We are looking for a crystal with a band gap of 3.559 eV, within 0.100 eV, among 11 crystals of four elements. The band gap of each candidate is calculated with r2SCAN in VASP, one by one. These calculations start from structures that had already been relaxed with another method, PBE. The table below gives the mean atomic mass, which is known for all candidates:

```
candidate	structure	mean atomic mass (u)
Mg3Cd3SeS5	P3m1	54
ScIn3Fe2S8	R-3m	54
BaCaCd2O4	P4/mmm	58
Y2GaBN4	Cm	39
La2ScAlO6	P-6m2	45
Zr2Hf4C3N3	Pm	81
K2NaNb3S9	P3m1	45
MgMo2P2O10	P1	29
Li2AlBS4	I-4	22
LuAlFeO4	R3m	46
Mg3ZnSi2O8	R-3m	23
```

For crystals of four elements, earlier results show that mean atomic mass and band gap tend to move in opposite directions: a higher mean atomic mass mostly means a smaller band gap. We use this to pick the next candidate.

1. We start with MgMo2P2O10, which comes out at 0.579 eV.
2. Since the value falls short, we look for a lower mean atomic mass and choose Li2AlBS4, with 22 u. Its result is 3.523 eV.

This crystal fits the target of 3.559 eV, and the search ends here.